Search of crystals that contain antimony for a target density

Which of 9 crystals that contain antimony has a density of 4.0 g/cm³ within 0.2 g/cm³? Candidates are calculated one at a time with PBE in GPAW. The candidates and their known mean atomic mass values are as follows.

| candidate | structure | mean atomic mass (u) |
|---|---|---|
| Ga5SbAs4 | Cm | 77.0 |
| ReMoSbS2 | Pm | 93.6 |
| AlGaSbP | P3m1 | 62.4 |
| B4SbP3 | P-43m | 32.2 |
| K2LiSb | Cmcm | 51.7 |
| SbPO5 | C2/c | 33.2 |
| Al2SbP | R3m | 51.7 |
| Ta2SbPS2 | Cm | 96.5 |
| AuSbS2 | R-3m | 95.7 |

Within crystals that contain antimony, earlier results link a higher mean atomic mass to a higher density in most cases. The selection relies on this. The search starts with Al2SbP, which gives 3.4 g/cm³. To raise the value, a crystal with a higher mean atomic mass is taken: AlGaSbP, at 62.4 u. Its result is 4.1 g/cm³. This crystal satisfies the requirement, so no further candidates are checked. Total: two runs.